### Finding the pressure that gives GaInSeS (P3m1) a chosen band gap

We want the pressure that brings the band gap of GaInSeS (P3m1) to 0.67 eV. A deviation of up to 0.01 eV is accepted. The runs use PBE+D3(BJ), in GPAW. We can only run the calculations at 0, 1, 2, 3 and 4 GPa.

A first calculation at 1 GPa gives 0.61 eV. That is too low. One run cannot show which way to go, so we try a second setting, at 2 GPa. It gives 0.66 eV. This meets the target of 0.67 eV. We stop here.